For LiZnAs (half-Heusler), which share of Zn replaced by Cd gives a Debye temperature of 323.9 K within 5.0 K? Calculations with PET-OMAD-S in UPET answer this. The run grid is fixed at 0, 25, 50, 75 and 100 %. Points between these settings cannot be run.

Start at 100 %. Result: 279.3 K.
Run one was made at an extreme setting and came out too low. That leaves settings on one side only. 75 % is next, with a result of 308.0 K.
The last two points, joined by a straight line, hit the target near 61 %. Next run: 50 %. Result: 327.1 K.
This is within the tolerance. The search ends after three runs.